# Finding the thickness of a film with (110) faces that gives ZrHfC2 (P4/mmm) its wanted mean nearest-neighbour distance

Calculations with PBE in CP2K tell us at which thickness of a film with (110) faces the mean nearest-neighbour distance of ZrHfC2 (P4/mmm) equals 2.2751 Å within 0.0020 Å. The available runs use 4.6, 7, 9.3 and 11.6 Å, and nothing lies in between.

Starting at 4.6 Å, we find 2.2018 Å.

The search starts at the end of the available range, but the value there is too low. As a result, every remaining candidate lies on one side, and 9.3 Å comes next. It yields 2.2742 Å. The result falls within the tolerance, which completes the search.